Strain along [100] under uniaxial stress required for a given effective hole mass of Mo4TeSe4S3 (Cm)

Calculations with PBE+D3(BJ) in the unnamed code determine which strain along [100] under uniaxial stress brings the effective hole mass of Mo4TeSe4S3 (Cm) to 1.144 mₑ, within 0.009 mₑ. For this search, runs are limited to 0, +1, +2 and +3 %.

At +1 %, the first calculation yields 1.036 mₑ. The result falls short of the target, and one run gives no direction. The second run, at 0 %, yields 0.977 mₑ. A straight line through the two latest results gives about +2.8 %. The nearest setting that can be used is +3 %. It gives 1.147 mₑ. That lies within the tolerance, so no further run is needed. Total: three runs.